Among 12 films with (001) faces that contain palladium, one with a maximum atomic spin moment of 1.07 μB within 0.05 μB is sought. The calculations use PBEsol in Quantum ESPRESSO, one candidate at a time. Each candidate's density of states near the Fermi level, taken from earlier calculations, appears in the following table.

| candidate | crystal structure | film | DOS within 0.2 eV of the Fermi level (states/eV per atom) |
|---|---|---|---|
| NiPd3(001) | C2/c | 6.6 Å | 1.77 |
| CoPd(001) | C2/m | 17.5 Å | 1.20 |
| Fe2CoPd(001) | Cmcm | 6.1 Å | 0.98 |
| Ni2Pd(001) | C2/c | 10.5 Å | 1.67 |
| Co3AgPd(001) | – | 8 Å, Ag at the surface | 1.08 |
| Co3NiPd(001) | – | 8 Å, Ni at the surface | 1.34 |
| Ni4Pd(001) | C2/m | 10.6 Å | 1.74 |
| Co3CuPd(001) | – | 8 Å, Cu at the surface | 1.12 |
| NiPd(001) | C2/m | 13.0 Å | 1.56 |
| Co3Pd2(001) | – | 8 Å, Pd at the surface | 1.16 |
| Co2Pd(001) | Immm | 4.0 Å | 1.67 |
| Co2Pd3(001) | – | 10 Å, Co at the surface | 1.28 |

For films with (001) faces that contain palladium, earlier results indicate that maximum atomic spin moment mostly falls where density of states near the Fermi level is higher. The search uses this to pick candidates.

Starting with Co2Pd(001), the calculation gives 1.98 μB. Since the result is above the target, NiPd3(001) is chosen next for its higher density of states near the Fermi level of 1.77 states/eV per atom. Its result is 1.05 μB. With 1.05 μB, NiPd3(001) meets the target after two runs.